Among 13 crystals of space group Cm, we look for a mean nearest-neighbour distance of 2.79 Å, give or take 0.03 Å. The candidates are calculated one after another using PET-MAD-S 1.6 in UPET.

Here are the candidates together with their known mean atomic mass.

| candidate | mean atomic mass (u) |
|---|---|
| AlGaIn2As4 | 78.25 |
| Ni2PI | 68.81 |
| Ga2In4As3P3 | 76.37 |
| AlGaIn4As6 | 83.79 |
| MgCdTe2 | 97.98 |
| Mg6Sb3As | 58.60 |
| NbW2SiGe5 | 94.65 |
| Zn5CdO6 | 44.61 |
| Mg5Cd3Se3S5 | 53.50 |
| KPH2SO3 | 19.02 |
| InAlN2 | 42.45 |
| TaNb3As4P4 | 73.60 |
| Cu4SiGeTe6 | 93.37 |

In earlier results for crystals of space group Cm, mean atomic mass and mean nearest-neighbour distance mostly rise together: a higher mean atomic mass tends to mean a larger mean nearest-neighbour distance.

1. Our first calculation is for InAlN2, and it gives a mean nearest-neighbour distance of 1.96 Å.
2. We need to go up, so we try a higher mean atomic mass: Cu4SiGeTe6 at 93.37 u, which gives 2.55 Å.
3. That is too low, so the next candidate should have a higher mean atomic mass: MgCdTe2, with 97.98 u. It gives 2.80 Å.

That lies close enough to 2.79 Å, so this is the crystal the search was meant to find.